At which biaxial strain in the (010) plane does the minimum direct gap of YTaO4 (P2_1) come to 3.180 eV, within 0.007 eV? This is determined here with PBEsol calculations carried out in SIESTA 5.4.2. Structural relaxation had been carried out with PBE before the properties were calculated. It should be kept in mind that the runs are restricted to the settings -1, -0.5, 0, +0.5 and +1 %.

The search begins at 0 %, where the result is 3.224 eV. Because the result is too high and a single run cannot reveal the direction to take, a further calculation follows at +1 %. It gives 3.282 eV. The change was in the wrong direction. Reversing it, a calculation at -1 % gives 3.151 eV. Drawing a straight line through the last two runs places the target near -0.56 %. The closest setting that can be used is -0.5 %, and there the result is 3.183 eV. This result lies close enough to the target, so no further runs are needed.